### Matching a required band gap within a set of crystals that contain tin

Using r2SCAN+D3(BJ)-ATM in the unnamed code, the band gap is calculated for one candidate after another, in order to find which of 14 crystals that contain tin reaches 4.4 eV within 0.2 eV. For each candidate, the mean nearest-neighbour distance has already been calculated. The values are as follows.

| candidate | structure | mean nearest-neighbour distance (Å) |
|---|---|---|
| SnH9C3Cl | P2_1/m | 1.2587 |
| Si3SnO8 | Cmmm | 1.8007 |
| ZnAg2SnS4 | Pmn2_1 | 2.3847 |
| CdSnAsP | R3m | 2.5251 |
| Sn3Se4S2 | C2/m | 2.6344 |
| Ag5Sn | R32 | 2.9285 |
| Li13Sn5 | P-3m1 | 2.7706 |
| SnS2 | P6_3mc | 2.5704 |
| Ge3Sn3N8 | Imm2 | 1.9884 |
| BaSnS2 | P2_1/c | 2.6983 |
| CdSn2O3 | C2/m | 2.1541 |
| SnO2 | Pbcn | 2.0311 |
| KLaSn2O6 | P4/mmm | 2.1785 |
| ZrNb2SnS8 | P3m1 | 2.5201 |

The choice is guided by earlier results for crystals that contain tin: where the mean nearest-neighbour distance is larger, the band gap mostly takes a smaller value.

The search begins with SnH9C3Cl. Its band gap is calculated to be 5.2 eV.

The value is too high. Taking Si3SnO8 next, whose mean nearest-neighbour distance is 1.8007 Å and thus larger, gives 4.4 eV.

The search is thus complete: this crystal meets the requirement within the tolerance.